## Finding the biaxial strain in the (111) plane that gives LuH2 (fluorite) a chosen Fermi velocity

In this part I wanted to find out at which biaxial strain in the (111) plane the Fermi velocity of LuH2 (fluorite) reaches 7.17 ×10⁵ m/s, within 0.01 ×10⁵ m/s. To answer this I ran calculations with PBE in ABINIT. The atomic positions and cell shapes come from a relaxation that I had done before with PBEsol. Runs were possible only at -1, -0.5, 0, +0.5 and +1 %, so I had to choose from these values.

I began with a run at 0 %, which gave 7.22 ×10⁵ m/s. With the value too high and only one point so far, I needed a second run to see the trend. At +1 % I got 7.17 ×10⁵ m/s. Because this result is within the tolerance of the target, I did not need any further runs.